Candidates among crystals that contain arsenic for a required maximum zone-centre phonon frequency without LO shift

Among 10 crystals that contain arsenic, a crystal with a maximum zone-centre phonon frequency without LO shift of 197.84 cm⁻¹ (tolerance 10.00 cm⁻¹) is sought. Candidates are calculated one after the other with PET-OMAD-S using UPET 0.3.1. For each candidate, the mean atomic mass is available in advance, as shown below.

```
candidate   structure  mean atomic mass (u)
Ga2AsP            R3m                 61.34
LaCuAs2        P4/nmm                 88.08
Al6Sb2AsP3       P3m1                 47.77
Al2GaAs2N        P3m1                 47.92
IrAsSe          P2_13                115.37
Al2AsP           P3m1                 39.96
MgSnAs2          P3m1                 73.21
YMg2AsC          P4mm                 44.89
AlGaBiAs         P3m1                 95.15
Al4SbAs3           Cm                 56.81
```

Among crystals that contain arsenic, those with a higher mean atomic mass have mostly been found to have a lower maximum zone-centre phonon frequency without LO shift. The choice is guided accordingly.

The first candidate is Al6Sb2AsP3, and its maximum zone-centre phonon frequency without LO shift comes out as 432.65 cm⁻¹.

As the value lies above the target, LaCuAs2 is selected, having a higher mean atomic mass of 88.08 u. It gives 200.33 cm⁻¹.

The search is ended here, since this crystal is the one sought. It was found after two runs.